At which pressure does the mean nearest-neighbour distance of Si4SnC5 (I-4m2) reach 1.8875 Å, within 0.0020 Å? Calculations with PET-OMat-S in UPET answer this. The search is limited to the settings 0, 5, 10 and 15 GPa, since runs are possible there and nowhere else.

Starting at 5 GPa, the calculation gives 1.9159 Å.

So far the result is too high. It is known that pressure usually brings the atoms closer together. This points to 15 GPa as the next setting, which gives 1.8884 Å.

That lies within the tolerance around the target of 1.8875 Å. The search stops here.